**The effective electron mass of crystals of four elements and the search for a target value**

Goal: an effective electron mass of 0.50 mₑ ± 0.02 mₑ among 9 crystals of four elements. Candidates are calculated one by one (PBE+D3(BJ), SIESTA 5.4.2).

Each candidate's minimum direct gap, taken from earlier calculations, is listed below.

```
candidate           minimum direct gap (eV)
Al2Ga2Sb3As (Fmm2)                     0.58
Ga4In4As3P5 (Cm)                       0.53
SrLi2SnS4 (I-42m)                      2.29
Ba3ZnP2S (P4/mmm)                      0.92
Ga4SbAsP2 (P-42m)                      0.31
Al4In3As4P3 (R3m)                      0.96
Ba2NaLiAs2 (P-62m)                     0.75
GaInSeS (R3m)                          0.59
LiAgGeS3 (P2_1)                        1.66
```

Guide: for crystals of four elements, earlier results show a larger effective electron mass mostly where the minimum direct gap is larger.

The first candidate is Ba2NaLiAs2, with an effective electron mass of 0.23 mₑ. Below the target, so a larger minimum direct gap is needed: LiAgGeS3, at 1.66 eV, gives 0.33 mₑ. Too low, hence SrLi2SnS4, with minimum direct gap 2.29 eV, which is larger. It gives 0.73 mₑ. No remaining candidate lies in the required minimum direct gap window of 1.66 eV to 2.29 eV, which follows from the results and the rule that guided the search. The search therefore stops here, after three runs. Closest was LiAgGeS3, at 0.33 mₑ.